Calculations with PBE in Quantum ESPRESSO are run on 9 crystals that contain iron, one after the other, until one has a mean nearest-neighbour distance of 2.663 Å within 0.020 Å.

For each candidate, the mean atomic mass is known in advance. The values are:

| candidate | structure | mean atomic mass (u) |
|---|---|---|
| Fe6PtGe | P4/mmm | 75 |
| ScFeO3 | R-3 | 30 |
| FeNiPdIr | Pmmm | 103 |
| Ba2LaFeO6 | Fm-3m | 57 |
| MnFePt2 | I-4m2 | 125 |
| Fe2Co3Ni3 | R-3m | 58 |
| ZnFeNiAg | Pmm2 | 72 |
| FeCo7 | Fmmm | 59 |
| NbFeSb | half-Heusler | 90 |

Earlier data on crystals that contain iron show a trend. A higher mean atomic mass mostly comes with a larger mean nearest-neighbour distance.

FeNiPdIr is calculated first. The mean nearest-neighbour distance is 2.620 Å. This is too low. A crystal with a higher mean atomic mass is next: MnFePt2, with 125 u. It gives 2.673 Å. This meets the target of 2.663 Å. The search ends here.